## Finding the share of Al replaced by Ti at which AlRu (CsCl type) reaches a wanted volume per atom

At which share of Al replaced by Ti does the volume per atom of AlRu (CsCl type) reach 14.09 Å³, within 0.05 Å³? We answer this with PBEsol calculations in Quantum ESPRESSO. Runs can be performed at 0, 25, 50, 75 and 100 %, but not at any intermediate setting.

A first run at 75 % gives 13.84 Å³.

The value is below the target. A second run at 100 % is needed to find the direction, and gives 14.12 Å³.

This matches the target of 14.09 Å³ within the tolerance, so the search ends.

Between the calculated points, a value of exactly 14.09 Å³ corresponds to about 97.3 %.